Question: which of the 10 films that contain aluminium has a minimum direct gap of 4.396 eV, within 0.070 eV? I calculate the minimum direct gap with r2SCAN in the unnamed code, one candidate at a time.

From earlier calculations I already have the mean nearest-neighbour distance of each candidate:

```
candidate             crystal structure    film  mean nearest-neighbour distance (Å)
Al2GaIn2P5(11-20)                   R3m   4.0 Å                                2.331
AlGaBAs3(11-20)                    P3m1   3.8 Å                                2.188
AlIn4Sb3As2(11-20)                  R3m   6.8 Å                                2.666
Al3In3Sb2AsP3(10-10)               P31m   6.3 Å                                2.475
AlGaAsN(11-20)                     P3m1   5.4 Å                                1.994
AlInCu2O4(10-10)                  P-3m1   8.0 Å                                1.881
LaAlO3(11-20)                      R-3c   8.0 Å                                1.961
AlP(10-10)                     wurtzite  13.4 Å                                2.331
Al3SbAs2(11-20)                    P3m1   6.2 Å                                2.476
Al2SbP(11-20)                      P3m1   6.1 Å                                2.413
```

For films that contain aluminium, earlier results suggest that the minimum direct gap is mostly smaller where the mean nearest-neighbour distance is larger. I pick candidates on that basis.

Run 1 is Al2GaIn2P5(11-20), giving 2.505 eV. Below target, so I go to LaAlO3(11-20), with a smaller mean nearest-neighbour distance of 1.961 Å, and get 4.393 eV. This is the crystal I was looking for, and the search ends after two runs.